Controlling the density of Ta5VN6 (P-6) through the share of Ta replaced by Nb

We searched for the share of Ta replaced by Nb that brought the density of Ta5VN6 (P-6) to 7.8 g/cm³, within 0.2 g/cm³, using MACE-MPA-0 calculations performed with MACE 0.3.16. The grid of settings comprised 0, 20, 60, 80 and 100 % only.

The first run, at 60 %, gave 9.7 g/cm³. As the first result lay above the target and its dependence on the setting was not yet known, the next run was made at 0 %. This gave 13.2 g/cm³. According to a linear estimate based on the last two runs, the target lay at about 93 %. The next run was therefore made at 100 %, giving 7.4 g/cm³. The target was bracketed by 60 % and 100 %, and a run at 80 % in between gave 8.5 g/cm³. No available setting reproduced the target of 7.8 g/cm³ within the tolerance. It lay between the results for the neighbouring settings 80 % and 100 %. The better of these was 100 %, with 7.4 g/cm³, and a straight line through both results crossed the target at approximately 93 %.